A value of the share of Mg replaced by Ca is looked for at which the volume per atom of Mg3CdI2N2 (Cmm2) lies within 0.3 Å³ of 24.2 Å³. The calculations are done in VASP with PBEsol. It should be kept in mind that runs are possible at 0, 33.3, 66.7 and 100 % and at no other settings.

The search is started at 100 %, where 27.8 Å³ is obtained. A value that is too high was found at the first setting, which lies at the edge of the available range. All remaining candidates are on one side of it. 66.7 % is therefore chosen, and the result is 25.5 Å³. By a linear estimate through the last two points, about 48 % would be needed. The run is therefore made at 33.3 %, the nearest available setting, and gives 24.3 Å³. The difference from the target, 24.2 Å³, is now within the tolerance, so the search can be ended.